For Ir (fcc), the aim is to find the share of Ir replaced by Ni at which the bulk modulus comes to 254.20 GPa, within 3.00 GPa, using SevenNet-l3i5 calculations in SevenNet. Only the settings 0, 25, 50, 75 and 100 % were available for the runs.

A first run is made at 100 % and gives 216.49 GPa.
Because the opening run already used the outermost setting and came out too low, the search could move in one direction only. The next run used 50 %, with the result 260.51 GPa.
Since the results at 50 % and 100 % bracket the target, 75 % is tried next and gives 253.99 GPa.
Here the tolerance is met, and the search stops after three runs in total.